To find which of 12 crystals of three elements has a minimum optical phonon frequency of 21 cm⁻¹, within 3 cm⁻¹, we run PBE+D3 calculations in SIESTA on one candidate at a time. Each candidate's mean atomic mass is already available:

```
candidate,structure,mean atomic mass (u)
ZnHg2Te3,Imm2,142
LiAuO,I4/mmm,73
Ag2BrCl,P4/nmm,83
Al2AsP,R3m,40
ZnHgSe2,P3m1,106
CaCdCl4,C2/m,49
CsKF2,P4/mmm,53
B2PN,Cm,17
MgZnSe2,R3m,62
CaGa2P2,P6_3/mmc,48
Na6CdBr8,Fm-3m,59
LiBiO3,R-3,53
```

Earlier results for crystals of three elements show that those with a higher mean atomic mass mostly have a lower minimum optical phonon frequency. We use this to guide the choice.

Candidate one is Na6CdBr8, and its minimum optical phonon frequency is 54 cm⁻¹.

Too high. We pick a crystal with a higher mean atomic mass, LiAuO (73 u), and get 45 cm⁻¹.

From the last two results, a linear estimate gives a mean atomic mass of about 110 u. We take ZnHgSe2, the nearest remaining crystal at 106 u, and get 21 cm⁻¹.

So this is the crystal we wanted, found after three runs.